Cd3Te2Se (P3m1): adjusting strain along [0001] under uniaxial stress to obtain a required mean nearest-neighbour distance

The mean nearest-neighbour distance of Cd3Te2Se (P3m1) is to be brought to 2.6760 Å, within 0.0006 Å, by adjusting the strain along [0001] under uniaxial stress. All runs use LDA in GPAW. Calculations are available only at the following settings: -3.6, -2.4, -1.2 and 0 %.

At 0 %, the initial calculation yields 2.6802 Å. At this stage the result is too high. It is known that stretching a crystal usually moves its atoms apart. The search therefore moves to −1.2 %, where the value is 2.6762 Å. With this result inside the tolerance, the search stops.